Reaching a set minimum optical phonon frequency in SrPd2As2 (I4/mmm) by changing the pressure

For SrPd2As2 (I4/mmm), which pressure brings the minimum optical phonon frequency to 51 cm⁻¹, within 2 cm⁻¹? We calculate it with LDA, using VASP 6.6.1. Any run has to use one of 0, 2, 4 and 8 GPa. Settings in between are not available.

Run one, at 0 GPa: 28 cm⁻¹. The first run used a setting at the end of the range. Its result was too low. Only settings on one side remain. The next run uses 4 GPa. It gives 44 cm⁻¹.

Good direction, not there yet. Going further to 8 GPa gives 55 cm⁻¹. The target 51 cm⁻¹ falls between the results for 4 GPa and 8 GPa, which sit next to each other in the list of settings. Both miss the tolerance. The best we can do is 8 GPa, with 55 cm⁻¹. Interpolating linearly, the target would be hit at about 6.5 GPa.